This entry seeks the pressure at which NbCo2 (P6_3/mmc) has a density of 9.629 g/cm³. A deviation of 0.030 g/cm³ is accepted. The runs use r2SCAN in VASP. Only the settings 0, 5, 10 and 20 GPa are available for runs.

Run one is at 0 GPa. It gives 9.431 g/cm³. It is known that pressure raises the density. The value reached so far is too low. The next run therefore uses 10 GPa. Its result is 9.781 g/cm³. Drawing a straight line through the last two results gives about 5.7 GPa. The closest setting available is 5 GPa. It yields 9.611 g/cm³. This lies within the tolerance, and the search ends.